Among 11 crystals of space group Pm, we look for one whose Debye temperature comes to 433.4 K, with a tolerance of 20.0 K. We compute the Debye temperature candidate by candidate, using PET-MAD-S 1.6 in UPET. For every candidate, the mean atomic mass is already known. The table shows these values.

```
candidate     mean atomic mass (u)
Ba7CaPb16                    179.9
Cu2AgAu3Sn2                  132.9
Ti2TaNbSi8                    49.5
Pd3PtSi2Ge2                   89.5
Ga2In2SeS3                    68.0
Si4Ge2SnC                     48.5
Ga2In2AsN3                    60.8
ZrTiTa2Si3Ge                  82.2
Si4GePb2C5                    55.0
Ga6Sb3As2P                    80.4
Si2Ge3SnN8                    36.1
```

Among crystals of space group Pm, a higher mean atomic mass mostly goes with a lower Debye temperature, according to earlier results. This guides which candidate I pick next.

1. We start with Ba7CaPb16, whose Debye temperature comes out at 121.0 K.
2. Since the last value is too low, the next candidate is Pd3PtSi2Ge2, with a lower mean atomic mass of 89.5 u. We obtain 336.7 K.
3. This is below the target, so we pick a crystal with a lower mean atomic mass next: Ga2In2AsN3, with a mean atomic mass of 60.8 u. It gives 287.3 K.
4. The rule of thumb fails for Ga2In2AsN3, whose result lies further from the target. Clearly the mean atomic mass does not tell the whole story, and the search goes on. With the result below the target, we turn to a lower mean atomic mass. The candidate Si4Ge2SnC has a mean atomic mass of 48.5 u and gives 431.8 K.

The search stops here, after four runs, because this crystal meets the target closely enough.